We want to know at which biaxial strain in the (010) plane the in-plane stress of PdPtGe (Pm) comes to 1.121 GPa, allowing a deviation of 0.100 GPa. Calculations with PBE in VASP give the answer. The set of allowed settings is limited to -1.6, -0.8, +0.8 and +1.6 %.

A first calculation at -0.8 % yields -0.740 GPa.

At this point the value is too low. It is known that more stretching needs more tensile stress, so the search moves to +0.8 %. The result there is 0.745 GPa.

Since the last step fell short of the target, we go on to +1.6 %. The result is 1.462 GPa.

Since +0.8 % and +1.6 % are neighbours and their results bracket 1.121 GPa without either being close enough, no setting satisfies the tolerance. We report +1.6 % as the closest, with 1.462 GPa, and note that linear interpolation gives about +1.22 % for the target.